Here the strain along [11-20] under uniaxial stress is varied until the minimum direct gap of Ga2SeS (P-6m2) lies within 0.010 eV of 1.059 eV. Every run uses PBE+D3(BJ) and the program VASP 6.6.1. Only the settings -2.4, -1.6, -0.8 and 0 % can be computed. Intermediate values are not available.

A first calculation at 0 % yields 0.986 eV. With the first run made at a limit of the range and its value too low, settings on only one side are left for consideration. -1.6 % is selected next. The result is 1.128 eV. A linear estimate from the last two runs puts the target at roughly -0.82 %. The nearest setting we can use is -0.8 %, and there the result is 1.058 eV. This lies within the tolerance, so we are finished after three runs.